Search among crystals of three elements for a given maximum atomic spin moment

Search among 12 crystals of three elements for a maximum atomic spin moment of 1.9 μB, within 0.2 μB. Each candidate is calculated separately with LDA, using CP2K 2026.2. The structures used here are those relaxed with PBE.

For each candidate, the density of states near the Fermi level is already available from previous calculations:

| candidate | structure | DOS within 0.2 eV of the Fermi level (states/eV per atom) |
|---|---|---|
| Mn3CoSi4 | R3 | 0.73 |
| YTiO3 | P3m1 | 0.49 |
| Zr6MnTe2 | P-62m | 0.83 |
| Fe2NiCu | P4/mmm | 0.77 |
| AlCo4Ge | P-6m2 | 1.53 |
| Mn6GaBi | P-6m2 | 1.05 |
| FeNiB | Fmmm | 0.78 |
| CaMnPb2 | I4/mmm | 0.71 |
| CrGeTe2 | P-3m1 | 0.36 |
| Ti2CrN3 | P-3m1 | 0.51 |
| AlFe2Co3 | P4/mmm | 0.39 |
| Co4GeBi | P-6m2 | 1.21 |

Among crystals of three elements, a higher density of states near the Fermi level has mostly gone with a smaller maximum atomic spin moment in earlier results. The search uses this as a guide.

For CrGeTe2, the first candidate, the calculated maximum atomic spin moment is 4.1 μB. Too high, so a higher density of states near the Fermi level is chosen: FeNiB, at 0.78 states/eV per atom. Result: 2.0 μB. The tolerance is met, and the search ends with this crystal.